### Finding the share of As replaced by P that gives TaVSi2As2 (P4mm) a chosen volume per atom

Calculations with SevenNet-0 in SevenNet are used to find out at which share of As replaced by P the volume per atom of TaVSi2As2 (P4mm) equals 14.8 Å³, within 0.1 Å³. Only the following settings are available for runs: 0, 25, 50, 75 and 100 %.

The run at 25 % comes first and gives 15.2 Å³. The value is above the target. With only one run we do not yet know the direction, so we try 0 % and obtain 15.5 Å³. The linear estimate from the last two runs is about 58 %. The nearest setting we can use is 50 %, and it yields 14.8 Å³. The value falls within the tolerance, so no further runs are needed. In all, the search took three runs.